This entry records a search among 12 crystals of space group R3m for a band gap of 0.545 eV, within 0.050 eV. I run LDA in CP2K for one candidate at a time. The crystal structures were relaxed beforehand with PBE, not with the method used here. The mean atomic mass is already known for every candidate and is listed below.

| candidate | mean atomic mass (u) |
|---|---|
| ScZnInO4 | 41 |
| Si4PbC5 | 38 |
| MgAlInO4 | 33 |
| Si4SnC5 | 29 |
| MgZn4O5 | 37 |
| GaFeAs2O6 | 37 |
| Ga5In2P7 | 57 |
| Ge2SnN4 | 46 |
| Al7As5P2 | 45 |
| Si4GeC5 | 25 |
| CrAgS2 | 56 |
| GaIn4Sb3As2 | 104 |

Earlier results for crystals of space group R3m show that those with a higher mean atomic mass mostly have a smaller band gap. I use this to guide the choice. The first candidate is ScZnInO4, and its band gap comes out as 1.583 eV. The result is too high. Next is Ga5In2P7, whose mean atomic mass is higher at 57 u, and it gives 0.544 eV. This is the crystal I was looking for.